At which thickness of a film with (11-20) faces does the ionisation energy of GaAlP2 (P3m1) reach 5.86 eV, within 0.01 eV? Calculations with PBE+D3(BJ) in VASP answer this. Structures used here were relaxed beforehand with LDA. At settings other than 3.8, 5.7, 7.6 and 9.6 Å, no runs can be done.

At 9.6 Å, the first run gives 5.60 eV. A first run at the outermost setting fell short, giving a value that was too low. Settings on the opposite side are all that remain. At 5.7 Å, the result is 5.71 eV. Right direction, but short of the target. Going on to 3.8 Å gives 5.86 eV. This falls within the tolerance, so the search for 5.86 eV ends with three runs.

Run log, in chronological order:

| thickness (Å) | ionisation energy (eV) |
|---|---|
| 9.6 | 5.60 |
| 5.7 | 5.71 |
| 3.8 | 5.86 |